Control of band gap in AlInP2 (P-4m2) by strain along [001] under uniaxial stress

The aim is to find the strain along [001] under uniaxial stress at which AlInP2 (P-4m2) has a band gap of 1.445 eV, within 0.008 eV. The band gap is calculated with PBEsol in FLEUR MaX-R8.1. Calculations are available only at 0, +1, +2 and +3 %.

At +3 %, the first run yields 1.387 eV. The first run sat at the limit of the available settings and fell short of the target. The next run, with +1 %, gives 1.461 eV.

The runs at +1 % and +3 % lie on either side of the target. At +2 %, between them, the value is 1.423 eV. Since 1.445 eV falls between the results for the neighbouring settings +1 % and +2 %, and neither result is within the tolerance, no setting is accepted. The closest is +1 %, with 1.461 eV. A straight line through both results meets the target at about +1.4 %.